# Finding the strain along [0001] under uniaxial stress at which Sn4SeS7 (R3m) reaches a target uniaxial stress

To find the strain along [0001] under uniaxial stress at which the uniaxial stress of Sn4SeS7 (R3m) is -1.4 GPa, within 0.2 GPa, I ran a series of calculations with PBE in VASP 6.6.1. Runs are possible only at -2, -1, +1 and +2 %, so that is the set of settings to choose from.

My starting point was +2 %, and the result there was 1.5 GPa. Since the value was too high and more stretching needs more tensile stress, the sensible next step was +1 %. It gave 0.8 GPa. A straight line through the last two runs reaches the target at about -2.1 %, and the nearest setting available is -2 %, which gave -1.5 GPa. Since this lies within the tolerance, the search was complete after three runs.

All of the runs described so far are listed below, from first to last.

| strain (%) | uniaxial stress (GPa) |
|---|---|
| 2 | 1.5 |
| 1 | 0.8 |
| -2 | -1.5 |